Finding the biaxial strain in the (0001) plane that gives MoB2 (P6/mmm) a specified maximum zone-centre phonon frequency without LO shift

The task is to find the biaxial strain in the (0001) plane at which the maximum zone-centre phonon frequency without LO shift of MoB2 (P6/mmm) reaches 868.00 cm⁻¹, within 5.00 cm⁻¹. This is answered by calculations with BLYP in Quantum ESPRESSO 7.5. Only the settings -3, -2, -1 and 0 % are available for the runs.

At 0 %, the first calculation yields 796.64 cm⁻¹.

The first run, at the extreme setting, gave a value that was too low, which leaves only one direction open. The run at -2 % comes next and yields 864.75 cm⁻¹.

The target is thus met within the tolerance, and the search concludes after two runs.